At what share of Si replaced by C does the formation energy of SiO2 (P4_12_12) equal -1.88 eV/atom to within 0.10 eV/atom? This is determined by r2SCAN calculations in the unnamed plane-wave code. The set of permitted settings is restricted to 0, 25, 50, 75 and 100 %.

The first run, at 100 %, gives -0.91 eV/atom. An extreme setting was used first and gave a value above the target. The search is thus confined to the settings on the opposite side, of which 75 % is taken next. It yields -1.41 eV/atom. A straight line through the two most recent runs puts the target at roughly 52 %. The next run uses 50 %, the closest possible setting, and yields -1.95 eV/atom. With this result the target of -1.88 eV/atom is reached within the tolerance, and the search stops.